Setting the pressure so that MgZn3O4 (Pmm2) has the required lattice parameter c

Problem: at which pressure does the lattice parameter c of MgZn3O4 (Pmm2) reach 4.49 Å, to within 0.01 Å? This is answered by calculations with PBEsol in VASP 6.6.1. We may carry out runs at 0, 5, 10 and 20 GPa and at no intermediate or additional settings.

The first run, at 20 GPa, gives 4.33 Å. So far the result is too low, and pressure usually shortens the lattice parameters. This points to 10 GPa, where we obtain 4.43 Å. A linear estimate from the last two runs puts the target near 4.0 GPa. We take the closest setting, 5 GPa, and obtain 4.48 Å. That lies within the tolerance, and the search is complete after three runs.